## Screening crystals that contain aluminium by transverse speed of sound

Which of 11 crystals that contain aluminium has a transverse speed of sound of 2.774 km/s, within 0.070 km/s? The transverse speed of sound was calculated with r2SCAN in GPAW 26.7.0, one candidate at a time.

Below are the candidates with their mean atomic mass, a property known in advance.

\begin{tabular}{lr}
\hline
candidate & mean atomic mass (u) \\
\hline
AlGa2SbP2 (P3m1) & 58.36 \\
Al2AsP (P-6m2) & 39.96 \\
NaAlSe2 (I-42d) & 51.98 \\
AlGaInAs3 (P3m1) & 72.72 \\
AlPd (CsCl type) & 66.70 \\
AlIn2As3 (I-4m2) & 80.23 \\
MnAl2 (P4/mmm) & 36.30 \\
AlGaCo (half-Heusler) & 51.88 \\
Al3GaRu2 (C2) & 58.80 \\
LaScAl4 (F-43m) & 48.63 \\
AlIn2Sb3 (P3m1) & 103.65 \\
\hline
\end{tabular}

The choice is guided by earlier results for crystals that contain aluminium. In these, crystals with a higher mean atomic mass mostly have a lower transverse speed of sound. A first calculation for AlIn2As3 yields a transverse speed of sound of 2.584 km/s. Too low, so we looked for a lower mean atomic mass. The choice is AlGaInAs3, whose mean atomic mass is 72.72 u, and the result is 2.805 km/s. So this is the crystal we were after, and no further candidates need checking.